### Setting the density of states near the Fermi level of Al2Ni (Immm) by varying the thickness of a film with (001) faces

We ask at which thickness of a film with (001) faces the density of states near the Fermi level of Al2Ni (Immm) reaches 0.573 states/eV per atom, within 0.010 states/eV per atom. We answer this with LDA calculations in SIESTA. We used structures relaxed previously with PBE. Calculations are available only at 4, 8, 12 and 16 Å.

We begin with 16 Å, which gives 0.475 states/eV per atom. A value that is too low results from the first, extreme setting. Only the settings on one side stay in play. 12 Å follows and gives 0.514 states/eV per atom.

The previous step helped but did not reach the target. We extend to 8 Å, which gives 0.569 states/eV per atom. This agrees with the target within the tolerance, and the search ends.